Which of 13 crystals that contain boron has a density of 5.045 g/cm³, within 0.300 g/cm³? We calculate the density one candidate at a time with PBEsol in VASP.

The candidates and their known mean atomic masses:

```
candidate    structure  mean atomic mass (u)
AgBF4             Cmcm                 32.45
GaB3N4           P-43m                 19.77
In2B2AsP3          R3m                 52.39
LuNi2B2C        I4/mmm                 54.33
YScB2N4         P4/mmm                 26.44
Fe2CoPtB2         Pma2                 64.55
Sc2GaInB2N6         C2                 31.68
TiTa2B6           R-3m                 52.74
Al2BAsN4            Cm                 24.47
AgSnB         P6_3/mmc                 79.13
GaB2AsN4            Pm                 27.79
Li3Ti2Ir3B         R3m                 78.22
AlB2AsN2            Cm                 25.26
```

Earlier results for crystals that contain boron show that those with a higher mean atomic mass mostly have a higher density. We use this to guide the choice. The first candidate is AgSnB, and its density comes out as 7.489 g/cm³. The result exceeds the target. Next comes Fe2CoPtB2, whose mean atomic mass is lower at 64.55 u, and it yields 11.232 g/cm³. Contrary to the rule, Fe2CoPtB2 lands further from the target, so other factors besides the mean atomic mass matter. We continue. Since the value is too high, we choose Al2BAsN4, with a lower mean atomic mass of 24.47 u, and obtain 4.300 g/cm³. A linear estimate from the last two results suggests a mean atomic mass of roughly 28.78 u. The closest remaining candidate is GaB2AsN4 (27.79 u), which yields 5.244 g/cm³. The result satisfies the target 5.045 g/cm³, so the search ends here. It takes four runs.